Which of 14 crystals of the CdI2 type has a maximum zone-centre phonon frequency without LO shift of 159.48 cm⁻¹, to within 20.00 cm⁻¹? To answer this, the maximum zone-centre phonon frequency without LO shift is calculated with r2SCAN in the unnamed code for one candidate at a time.

The following table lists the candidates together with their known mean atomic mass.

| candidate | mean atomic mass (u) |
|---|---|
| Ta2Nb | 151.60 |
| In2Ni | 96.11 |
| V2B | 37.56 |
| V2C | 37.96 |
| Ta2C | 124.64 |
| BaSi2 | 64.50 |
| Al2Co | 37.63 |
| Mo2C | 67.97 |
| BaPb2 | 183.91 |
| Ti2N | 36.58 |
| Ag2F | 78.25 |
| Nb2C | 65.94 |
| SrSi2 | 47.93 |
| In2Cu | 97.73 |

In earlier results for crystals of the CdI2 type, the mean atomic mass and the maximum zone-centre phonon frequency without LO shift mostly move in opposite directions, those with a higher mean atomic mass having a lower maximum zone-centre phonon frequency without LO shift. This serves as a guide to the choice.

The first calculation, for V2C, gives a maximum zone-centre phonon frequency without LO shift of 683.96 cm⁻¹.

This result is too high, so a crystal with a higher mean atomic mass is taken next: Ta2Nb, with a mean atomic mass of 151.60 u. It gives 166.09 cm⁻¹.

This crystal is therefore the one sought, and the search ends.